At which thickness of a film with (110) faces does the surface energy of InAs (rock salt) reach 0.592 J/m², within 0.006 J/m²? Calculations with PBEsol in GPAW 26.7.0 answer this. Calculations are available only at 4, 8, 12 and 16 Å.

The first run, at 4 Å, gives 0.528 J/m². Too low at the end of the range: the first run leaves only one side to search. Running 12 Å next gives 0.640 J/m².

Since the results at 4 Å and 12 Å bracket the target, 8 Å is tried next and gives 0.595 J/m². This is within the tolerance, so the search ends after three runs.

Below, each run appears in the order in which it was made.

```
thickness (Å)  surface energy (J/m²)
4                              0.528
12                             0.640
8                              0.595
```